## Finding the pressure that gives AlBN2 (P-6m2) a chosen mean nearest-neighbour distance

I tried to determine the pressure at which AlBN2 (P-6m2) reaches a mean nearest-neighbour distance of 1.6514 Å, allowing a deviation of 0.0004 Å. All runs were done with PBE+D3(BJ) in VASP 6.6.1. Only 0, 1, 2 and 4 GPa could be used as settings in my runs.

I started at 0 GPa and got 1.6560 Å.

Because pressure usually brings the atoms closer together, and my value was too high, I tried 2 GPa next and obtained 1.6517 Å.

The result is within the tolerance, which ended the search after two runs.